There are 13 films that contain magnesium to choose from. We look for one with a surface energy of 1.105 J/m², within 0.030 J/m². The surface energy is calculated with MACE-MPA-0 in MACE, one candidate at a time.

The table below lists the mean nearest-neighbour distance of each candidate from earlier calculations.

```
candidate,crystal structure,film,mean nearest-neighbour distance (Å)
Mg2SiO4(010),Pbam,13.2 Å,1.86
Mg3Zn2O5(110),I4/mmm,4.2 Å,2.12
Mg2CdO3(010),Immm,9.0 Å,2.16
MgTi2O5(001),Cmcm,15.0 Å,1.87
Mg3Au(0001),P6_3/mmc,12.8 Å,2.77
MgPb(001),Pmma,5.3 Å,3.19
MgTe(10-10),wurtzite,16.0 Å,2.78
MgZnO2(010),Pmc2_1,17.0 Å,1.96
CaMg(100),Cmmm,5.9 Å,3.30
Mg2SeS(11-20),R3m,4.1 Å,2.42
SrMgO2(001),Pnma,11.4 Å,2.10
Mg3SnPb2Se6(010),C2/m,12.4 Å,2.72
MgAl(001),P2/m,15.1 Å,2.89
```

For films that contain magnesium, earlier results link two properties. A larger mean nearest-neighbour distance mostly comes with a lower surface energy. We pick candidates with this in mind. We begin with Mg3SnPb2Se6(010), which gives 0.290 J/m². The result is below the target. The next candidate should have a smaller mean nearest-neighbour distance. We take Mg2SiO4(010), whose mean nearest-neighbour distance is 1.86 Å. It gives 1.427 J/m². The last two results give a linear estimate. The target should lie at a mean nearest-neighbour distance of about 2.10 Å. Among those left, SrMgO2(001) is closest at 2.10 Å. It yields 1.076 J/m². The result is close enough to the target. This crystal is the answer.